Problem: 9 crystals that contain antimony are candidates for a band gap of 1.500 eV, within 0.070 eV. We calculate them one by one with evGW@r2SCAN in VASP. A separate method, r2SCAN, was used to relax the structures first. For each candidate, the mean atomic mass is given:

```
candidate	structure	mean atomic mass (u)
Li9Sb2As	Immm	31.7
In6BSb7	R3	110.9
Li3Sb	I4/mmm	35.6
Ga3InSb4	P-43m	101.4
AlIn6Sb7	R3	112.0
Li9SbAs2	Immm	27.8
GaSbO4	C2/m	42.6
Al6Sb3As2P	Cm	59.0
Al6SbAsP4	C222	40.2
```

Earlier results for crystals that contain antimony show mean atomic mass and band gap mostly moving in opposite directions: a higher mean atomic mass, a smaller band gap. The next candidate is chosen accordingly.

1. Calculating Ga3InSb4 first yields a band gap of 0.579 eV.
2. This is too low, so a crystal with a lower mean atomic mass comes next: Al6Sb3As2P, with a mean atomic mass of 59.0 u. It gives 1.464 eV.

Its value matches 1.500 eV within the tolerance, so this is the crystal looked for.